This brief searches 10 crystals of space group Imm2 for one whose band gap is 3.2 eV, to within 0.1 eV. Each candidate is calculated in turn with WC, using Quantum ESPRESSO. All geometries had been relaxed with PBEsol prior to the calculations reported here.

The candidates and their known values of the mean atomic mass are given below.

```
candidate    mean atomic mass (u)
Ga3As2P                     65.00
NbIr2RuO8                   58.87
GeSb2Te3Se                 111.13
SiGe2SnO8                   35.00
Ga3In2As3P2                 72.55
NaLi5S3                     17.10
In3As2P                     87.55
Nb2AsP                      72.93
Al3As2P                     43.63
BaSrBi                     144.64
```

Earlier results indicate that, for crystals of space group Imm2, the band gap is mostly smaller where the mean atomic mass is higher. The choice of candidates follows this pattern.

1. For GeSb2Te3Se, the first candidate, the calculated band gap is 0.0 eV.
2. Too low. A lower mean atomic mass should help, so NaLi5S3 (17.10 u) comes next and yields 3.3 eV.

The result is close enough to 3.2 eV, so this crystal is the one the search was looking for.